Selecting a crystal with a target ionisation energy from films with (100) faces

From 14 films with (100) faces, a crystal with an ionisation energy of 5.7 eV, within 0.1 eV, was sought. Each candidate was calculated individually with PBE in CP2K. Before the properties were calculated, each structure had been relaxed at the PBEsol level.

Earlier calculations had given the band gap of every candidate. These values are collected in the following table.

```
candidate         crystal structure              film  band gap (eV)
SiGe3Sn2(100)                  Imm2   4.2 Å, H-capped           1.15
In5P3N2(100)                   Imm2             7.8 Å           0.89
Sn2Pb3Te4Se(100)               I4mm             8.9 Å           0.45
Sc2TeSe2(100)                 I-4m2             4.1 Å           1.27
BaCO3(100)                     C2/m            10.1 Å           3.91
ScNbO4(100)                  Pmn2_1             6.8 Å           2.48
Si3Ge(100)                     C2/m  19.0 Å, H-capped           0.88
CdPbSe2(100)                 Pmn2_1             6.1 Å           0.76
BaTa2O6(100)                   Pbam             6.1 Å           2.88
ZrO2(100)                  P4_2/nmc             9.0 Å           3.09
Sr2HfSnO6(100)                 I4/m             5.7 Å           3.00
Ga2InAs2P(100)                I-4m2             8.1 Å           0.90
ZrHfO4(100)                   I-4m2             4.0 Å           4.59
In5SbAs2P2(100)               I-4m2             8.6 Å           0.72
```

Among films with (100) faces, earlier results showed that the ionisation energy was mostly higher where the band gap was larger, and candidates were chosen accordingly. The initial candidate, In5P3N2(100), gave an ionisation energy of 5.2 eV. Since the value fell short of the target, the next candidate had a larger band gap. This was Sc2TeSe2(100) (1.27 eV), which gave 5.6 eV. This crystal met the requirement, and the search ended after two runs.